Among 8 crystals that contain sulfur, we searched for one with a minimum direct gap of 0.61 eV, within 0.10 eV, calculating one candidate at a time with VASP at the revTPSS level. Prior to these calculations, all structures were relaxed with PBEsol.

Each candidate's mean atomic mass, known in advance, is listed below.

| candidate | mean atomic mass (u) |
|---|---|
| CdHgS2 (R3m) | 94.3 |
| Zn5SeS4 (R3m) | 53.4 |
| Al2S3 (Cc) | 30.0 |
| Zn2Hg3Se2S3 (R3m) | 98.7 |
| VGaS4 (Cmcm) | 41.5 |
| Na2SO4 (Cmcm) | 20.3 |
| BaHf2PbS6 (P4/mmm) | 89.4 |
| Ag2BiSbS4 (C2/m) | 84.3 |

Among crystals that contain sulfur, a higher mean atomic mass has mostly gone with a smaller minimum direct gap in earlier results, and the choice of candidates is guided by this. Calculated first, Al2S3 has a minimum direct gap of 3.20 eV. With the result above the target, we turned to Ag2BiSbS4, whose mean atomic mass of 84.3 u is higher, and found 0.56 eV. Since this lies within the tolerance, this crystal is the one that was looked for, and two runs were needed in all.